The question addressed here is which of 8 crystals that contain silicon has a shear modulus of 106.4 GPa, within 3.0 GPa. The shear modulus is calculated with PET-OMat-S in UPET for one candidate at a time.

Previous calculations supply the volume per atom of all candidates considered here, which are listed in the following table.

```
candidate	structure	volume per atom (Å³)
Ir3Ru2Si10	I4/mmm	15.54
Ti3MoSi4	Pmmm	14.64
Mn4Co2SiGe	P-4m2	11.48
Ni3Pt5Si3Ge	Pm	14.24
NiCu2PtSi4	Pm	13.77
SiSnC2	R3m	13.37
V3Co4NiSi4	Pm	11.91
Si3Ge2SnN8	C2	11.28
```

Previous results for crystals that contain silicon suggest an opposing trend: where the volume per atom is larger, the shear modulus is mostly lower, and the search draws on this.

The search opens with Ni3Pt5Si3Ge, for which the shear modulus comes to 31.9 GPa. Since this is too low, a crystal with a smaller volume per atom is taken next: Si3Ge2SnN8, with a volume per atom of 11.28 Å³, which gives 104.9 GPa. With this result, the crystal in question is identified as the one that was sought, after two runs in total.